Which of 15 crystals that contain magnesium has a formation energy of -0.5223 eV/atom, within 0.1000 eV/atom? To find out, we calculate the formation energy with PBEsol in Quantum ESPRESSO 7.5, one candidate at a time.

From previous calculations, the candidates have these values of volume per atom:

```
candidate            volume per atom (Å³)
MgGeO3 (Pnma)                        9.24
Mg2ZnCdTe4 (Pm)                     32.16
Mg2SiO4 (P-3m1)                     10.50
Mg4AsBr5 (P-62m)                    28.71
MgSe (wurtzite)                     26.07
Mg2ZnCdS4 (P4mm)                    17.69
MgCdS2 (Cm)                         23.62
CaMg2 (P6_3/mmc)                    27.62
Mg4GaRe (F-43m)                     17.86
MgCdS2 (P3m1)                       23.67
MgMn3Se4 (P-4m2)                    23.87
BaLi2MgP2O8 (P-3m1)                 11.90
MgSc4CdSe8 (F-43m)                  24.63
Rb2BaMgP2O8 (P-3m1)                 13.84
MgZnTeSe (Pmm2)                     27.20
```

Past results for crystals that contain magnesium point the way, since a larger volume per atom in these crystals has mostly come with a higher formation energy.

First up is MgGeO3, and its formation energy is -2.1353 eV/atom. That falls short of the target, which points to a larger volume per atom. The choice is MgCdS2 (Cm), with a volume per atom of 23.62 Å³, and it comes out at -1.0246 eV/atom. A linear estimate from the last two results points to a volume per atom near 30.12 Å³. Of those still untested, Mg4AsBr5 is closest at 28.71 Å³, and it comes out at -1.2676 eV/atom. The result for Mg4AsBr5 moved away from the target, against the rule of thumb, so the volume per atom is not all that counts. The search goes on. Since the value falls short, we look for a larger volume per atom and choose Mg2ZnCdTe4, with 32.16 Å³. Its result is -0.5846 eV/atom. With this result, the search is over: this is the crystal we wanted, found after four runs.